# Matching a required volume per atom within crystals that contain potassium

Target: volume per atom of 14.47 Å³ (tolerance 0.30 Å³). Candidates: 13 crystals that contain potassium. Method: PBE+U, VASP 6.6.1, one candidate per run. The candidates and their known mean atomic mass:

```
candidate           mean atomic mass (u)
KV2MoO8 (C2/m)                        30
K2GaNiF7 (Imma)                       31
KLaV2O7 (P4/mmm)                      36
KFeSiO4 (Pna2_1)                      27
K2Mn8O17 (C2/m)                       29
KV3NiO9 (R3)                          28
Cs3KMn2F12 (P-4m2)                    43
K6NiO4 (P6_3mc)                       32
K2MnZnF7 (Imma)                       30
CsKVF5 (C2/m)                         40
K2CrSi3O9 (P1)                        24
K10EuSn12 (I-43m)                     86
K2LiCrF6 (Fm-3m)                      25
```

Among crystals that contain potassium, a higher mean atomic mass has mostly gone with a larger volume per atom in earlier results, and the search uses this.

The search starts with CsKVF5, which gives 18.24 Å³. Above target. A candidate with a lower mean atomic mass is taken: K2GaNiF7, mean atomic mass = 31 u, giving 14.64 Å³. This crystal is the one that was looked for.